**ZrHf3O8 (I-42m): setting the minimum direct gap through the choice of strain along [001] under uniaxial stress**

The aim was a minimum direct gap of 4.472 eV for ZrHf3O8 (I-42m), to within 0.007 eV, by adjusting the strain along [001] under uniaxial stress. The calculations used PBEsol in VASP. Calculations can only be run at the following settings: 0, +1, +2 and +3 %.

At 0 %, the calculation gives 4.362 eV. With the first run at the end of the available range giving a value that is too low, all remaining settings lie on one side of it. Of these, +1 % is tried next and gives 4.421 eV.

Linearly, the target would be reached at about +1.9 %. The nearest setting available is +2 %, and it yields 4.473 eV. With the result inside the tolerance, the search stops at this point.

The table that follows lists each of the runs described above, in the order in which they were carried out.

| strain (%) | minimum direct gap (eV) |
|---|---|
| 0 | 4.362 |
| 1 | 4.421 |
| 2 | 4.473 |